The task is to find the pressure at which the mean nearest-neighbour distance of Ba2TaBiO6 (P4/mmm) reaches 2.238 Å, within 0.002 Å. Calculations with PBEsol in ABINIT 10.8.3 answer it. Only 0, 2.5, 5 and 7.5 GPa can be used. Other settings are not available for runs.

The search starts at 0 GPa. The result is 2.245 Å. The value so far is too high. It is known that pressure usually brings the atoms closer together. The next setting is therefore 5 GPa. It gives 2.223 Å. The last two runs suggest, on a straight line, a setting of about 1.6 GPa. The nearest available one is 2.5 GPa. At 2.5 GPa, the value is 2.233 Å. 0 GPa and 2.5 GPa are neighbouring settings. The target of 2.238 Å lies between their results. Neither result is within the tolerance. The closest is 2.5 GPa, at 2.233 Å. A straight line between the two results reaches the target at about 1.5 GPa.